Tuning the transverse speed of sound of MgAl2O4 (spinel) by share of Al replaced by Ga

To determine the share of Al replaced by Ga that gives MgAl2O4 (spinel) a transverse speed of sound of 3.82 km/s (within 0.07 km/s), I performed calculations with SG4 in VASP. Calculations are available only at the following settings: 0, 25, 50, 75 and 100 %.

The first run, at 0 %, gives 5.25 km/s. I began at one end of the range of settings, and the result there was too high. All remaining candidates lie on the opposite side, so the second run uses 50 %. It gives 4.46 km/s. A linear estimate from the last two results places the target near 91 %. I therefore ran at 100 %, the closest setting available, which gives 3.86 km/s. With this result inside the tolerance, no further runs are needed. The search took three runs.